**Finding the strain along [001] under uniaxial stress that gives YSc2InN4 (I-4m2) a target band gap**

Target: a band gap of 0.693 eV for YSc2InN4 (I-4m2), within 0.006 eV. The strain along [001] under uniaxial stress is varied in PBE runs with FLEUR. The geometries used here were relaxed with PBEsol beforehand. The only available settings are -3, -2, -1 and 0 %.

The first run, at 0 %, gives 0.760 eV. Because the first run already sits at the end of the available range and its result is too high, the search continues on the one remaining side with -1 %, which yields 0.748 eV. Moving further in the same direction, to -2 %, gives 0.697 eV. The target, 0.693 eV, is reached within tolerance, so the search ends here after three runs.

Below are all runs from this page, in the order they were made.

| strain (%) | band gap (eV) |
|---|---|
| 0 | 0.760 |
| -1 | 0.748 |
| -2 | 0.697 |